Goal of this search: a lattice parameter c of 9.8137 Å for HfCo2Si2 (I4/mmm), with a tolerance of 0.0200 Å. The setting varied is share of Si replaced by Ge. Calculations use SevenNet-l3i5 in SevenNet. For this search, the available settings are 0, 25, 50, 75 and 100 %. Values in between cannot be calculated.

Run one is at 75 %. It yields 9.9494 Å. The result is too high. One run says nothing about direction. So 50 % is tried. The result is 9.8231 Å. This is within the tolerance. The search ends.